The aim is to find the pressure at which the density of AlP (zinc blende) reaches 2.393 g/cm³, within 0.006 g/cm³. This is determined by calculations with PBEsol in Quantum ESPRESSO. Runs can be carried out at 0, 1.5, 3 and 4.5 GPa and at no other settings.

The search was started at 4.5 GPa, where a value of 2.467 g/cm³ was obtained.

As the result is too high and pressure raises the density, the search was moved accordingly. With 1.5 GPa, 2.393 g/cm³ was obtained. This lies within the tolerance, and the search was completed.